**Which of the crystals of space group R-3m has the desired elastic constant C33**

This section searches 15 crystals of space group R-3m for one with an elastic constant C33 of 199 GPa, to within 10 GPa. Candidates are calculated one at a time with SevenNet-l3i5 in SevenNet 0.13.0. For each candidate, the volume per atom is already known from earlier calculations. These values are listed below.

```
candidate   volume per atom (Å³)
Li4In2SnPb                 20.65
MgGa3Ni4                   12.68
EuAgO2                     18.20
YInN2                      13.81
Mn2ZnNi4Si                 11.70
MnNiTe2                    19.77
Y2ScInN4                   13.51
Rb2Pb3Bi                   38.19
Y2Hf2InN5                  14.28
RbBiO2                     19.27
Mn2Co4HgGe                 12.53
Mn3Ni3Ge2                  11.47
TiMoN2                      9.95
ZrCr3N4                     9.65
Hf2Ti2CN3                  10.90
```

The choice was guided by a trend seen in earlier results for crystals of space group R-3m, namely that a larger volume per atom mostly comes with a lower elastic constant C33. The search begins with Y2ScInN4, for which the calculation gives 309 GPa. With the result too high, Li4In2SnPb is chosen next for its larger volume per atom of 20.65 Å³. It gives 46 GPa. By a linear estimate from the last two runs, the target lies at a volume per atom of about 16.50 Å³. The calculation for the nearest remaining candidate, EuAgO2 with 18.20 Å³, gives 202 GPa. With this result the search is complete: this crystal is the one that was looked for, and it took three runs to find it.